Using VASP and PBE, a series of runs was performed on HfTiCN (R3m) to locate the strain along [11-20] under uniaxial stress at which its density equals 9.535 g/cm³ within 0.005 g/cm³. Results can be obtained at -1, -0.5, 0, +0.5 and +1 %, but not at intermediate or further settings.

The search begins at 0 %, where the result is 9.478 g/cm³.

So far the value is too low. It is known that stretching a crystal usually lowers its density. The search therefore continues with −1 %, and the result is 9.533 g/cm³. This value meets the target within the tolerance, and the search is therefore complete.